To find out which pressure gives AlCu2Ag (F-43m) a Fermi velocity of 12.41 ×10⁵ m/s, within 0.01 ×10⁵ m/s, we carry out a series of PBE calculations in VASP. Calculations are available only at the following settings: 0, 1.5, 3 and 6 GPa.

Starting at 0 GPa, the result is 12.37 ×10⁵ m/s. The opening run was placed at the edge of the range of settings. Its result fell short of the target, which leaves only the settings on one side to explore. Moving to 1.5 GPa gives 12.41 ×10⁵ m/s. With that, the target is met within the tolerance, and the search ends.